Our aim was to identify, among 13 crystals that contain zinc, a crystal with a minimum direct gap of 2.07 eV to within 0.07 eV. Each candidate's minimum direct gap was calculated in turn with mBJ in VASP 6.6.1. The structures used here were relaxed beforehand with PBE. For each candidate we already had the mean atomic mass, as shown in the following table.

```
candidate   structure  mean atomic mass (u)
MgZn2CdS4          Pm                    49
ZnCd3Te4        P-43m                   114
ZnCd4Te5         Imm2                   115
CaZn3S4          Amm2                    46
Zn4CdTe4S        Imm2                    92
ZnCdTeSe         P3m1                    96
Zn2TeSe          P3m1                    84
ZnCdTe2           R3m                   108
MgZn4CdO6          Cm                    41
MgZn3Cd3O7         Cm                    48
MgZr2ZnO6          R3                    37
MgZn7O8          P3m1                    38
ZnCdSn2O6          R3                    51
```

Since earlier work on crystals that contain zinc found that a higher mean atomic mass usually accompanies a smaller minimum direct gap, the candidates were chosen with this in mind.

For CaZn3S4, the first candidate, the minimum direct gap turned out to be 3.61 eV.

The result was too high. We therefore chose a candidate with a higher mean atomic mass, Zn4CdTe4S with 92 u, and obtained 2.10 eV.

This is the crystal that was sought, so the search ended here after two runs.